For HfTiO4 (I-4m2), the strain along [001] under uniaxial stress that brings the band gap to 2.26 eV within 0.01 eV was sought through calculations with RPBE in SIESTA 5.4.2. Results can be obtained at 0, +1, +2 and +3 %, and at no other settings.

A first run was made at +1 % and gave 2.19 eV. As the value was too low and the direction of change was not yet known, a second run was made at 0 %. It gave 2.16 eV. A straight line through the last two runs reaches the target at about +3.3 %. The nearest available setting, +3 %, gave 2.26 eV. This lies within the tolerance, and the search was ended after three runs.